Finding the strain along [001] under uniaxial stress that gives HfTi2MoC4 (P2/m) a chosen volume per atom

Target: a volume per atom of 10.99 Å³ ± 0.01 Å³ for HfTi2MoC4 (P2/m). Setting varied: strain along [001] under uniaxial stress. Method: PBE, run in VASP. Only the settings 0, +1.2, +2.4 and +3.6 % are available for runs.

First run: 0 %, giving 10.77 Å³.

The result so far is too low. As stretching a crystal usually gives it more volume, the search moves to +1.2 %, which yields 10.84 Å³.

The last two runs give a linear estimate of about +3.8 %. At +3.6 %, the nearest available setting, the result is 11.00 Å³.

The result is close enough to 10.99 Å³, and the search is complete after three runs.

In order, the runs were as follows.

| strain (%) | volume per atom (Å³) |
|---|---|
| 0 | 10.77 |
| 1.2 | 10.84 |
| 3.6 | 11.00 |